Among 11 crystals that contain oxygen, is there one whose minimum optical phonon frequency comes to 64 cm⁻¹, within 4 cm⁻¹? The minimum optical phonon frequency of each candidate is worked out in turn, using r2SCAN in VASP. For each candidate, the bulk modulus has already been calculated. Those values are as follows.

<table>
<tr><th>candidate</th><th>structure</th><th>bulk modulus (GPa)</th></tr>
<tr><td>BaPbO3</td><td>Imma</td><td>117.1</td></tr>
<tr><td>ScNbO4</td><td>P2/c</td><td>179.6</td></tr>
<tr><td>CaTeO4</td><td>I4_1/a</td><td>86.8</td></tr>
<tr><td>Si2CO6</td><td>C2</td><td>89.6</td></tr>
<tr><td>OsO3</td><td>ReO3 type</td><td>248.5</td></tr>
<tr><td>Si2GeSnO8</td><td>Cmmm</td><td>269.8</td></tr>
<tr><td>ScGaCu2O4</td><td>P-3m1</td><td>159.5</td></tr>
<tr><td>LaAgO2</td><td>R-3m</td><td>99.6</td></tr>
<tr><td>GeO2</td><td>P3_121</td><td>43.9</td></tr>
<tr><td>NbAlO4</td><td>P2/c</td><td>220.6</td></tr>
<tr><td>Sr3SnO</td><td>Pm-3m</td><td>48.9</td></tr>
</table>

Earlier results for crystals that contain oxygen show that those with a higher bulk modulus mostly have a higher minimum optical phonon frequency as well, which helps to guide the choice.

The search opens with NbAlO4, and the result is 157 cm⁻¹. Too high, so we turn to a lower bulk modulus, choosing BaPbO3 (117.1 GPa), which gives 64 cm⁻¹. With 64 cm⁻¹, BaPbO3 hits the target of 64 cm⁻¹, after two runs in total.